# Screening of crystals that contain phosphorus for formation energy

Which of 16 crystals that contain phosphorus has a formation energy of -0.488 eV/atom, to within 0.070 eV/atom? To answer this, the formation energy is calculated for individual candidates in turn, using PBEsol in VASP 6.6.1. The table below lists the volume per atom of each candidate, as known from earlier calculations.

<table>
<tr><th>candidate</th><th>structure</th><th>volume per atom (Å³)</th></tr>
<tr><td>MgAgP</td><td>P4/nmm</td><td>17.26</td></tr>
<tr><td>TiNbPC</td><td>R3m</td><td>12.89</td></tr>
<tr><td>In3AsP2</td><td>P3m1</td><td>26.30</td></tr>
<tr><td>In7As3P4</td><td>R3m</td><td>26.59</td></tr>
<tr><td>AlIn3As2P2</td><td>Pm</td><td>25.31</td></tr>
<tr><td>YPO4</td><td>I4_1/amd</td><td>11.86</td></tr>
<tr><td>Na2BiPO6</td><td>R-3</td><td>10.71</td></tr>
<tr><td>Ga3As2P</td><td>I-4m2</td><td>21.80</td></tr>
<tr><td>MgGePN</td><td>P3m1</td><td>16.70</td></tr>
<tr><td>MgNiP</td><td>half-Heusler</td><td>14.23</td></tr>
<tr><td>Al2In2SbAsP2</td><td>Pm</td><td>25.61</td></tr>
<tr><td>MgAuP</td><td>P4/nmm</td><td>17.58</td></tr>
<tr><td>B6P</td><td>R-3m</td><td>8.67</td></tr>
<tr><td>B3Sb2P</td><td>Cmc2_1</td><td>15.46</td></tr>
<tr><td>In2B2SbP3</td><td>Fmm2</td><td>19.12</td></tr>
<tr><td>AlIn4SbAs5P</td><td>Cm</td><td>27.43</td></tr>
</table>

The selection relies on a trend seen in earlier results for crystals that contain phosphorus: those with a larger volume per atom mostly have a higher formation energy.

Starting with In7As3P4, the calculation yields a formation energy of -0.192 eV/atom.

The result lies above the target, so AlIn3As2P2 is taken next because of its smaller volume per atom of 25.31 Å³. It gives -0.265 eV/atom.

A straight line through the last two results puts the target at a volume per atom of about 21.40 Å³. Of the remaining candidates, Ga3As2P comes nearest (21.80 Å³), and it gives -0.339 eV/atom.

Using a linear estimate from the last two results, the target corresponds to a volume per atom of about 14.73 Å³. MgNiP is closest with 14.23 Å³, and its calculation yields -0.472 eV/atom.

The search concludes with MgNiP, whose value of -0.472 eV/atom is within tolerance of the target of -0.488 eV/atom.